The density of InP (zinc blende) as a function of strain along [111] under uniaxial stress: search for the target value

For InP (zinc blende), the strain along [111] under uniaxial stress giving a density of 4.791 g/cm³ within 0.004 g/cm³ is located with Vashishta calculations in LAMMPS 22 Jul 2025. Runs are restricted to -2, -1, 0, +1 and +2 %, and no other settings can be used.

At −2 %, a value of 4.833 g/cm³ is obtained. It is known that stretching a crystal usually lowers its density. With the current value too high, −1 % was therefore chosen next, and 4.812 g/cm³ was obtained. A linear estimate from the last two runs puts the target near 0.0 %. At 0 %, the closest setting available, 4.792 g/cm³ is obtained. The target of 4.791 g/cm³ is thus met within the tolerance, and the search is concluded after three runs.

The runs are summarised in the following table, in order of execution.

```
strain (%)	density (g/cm³)
-2	4.833
-1	4.812
0	4.792
```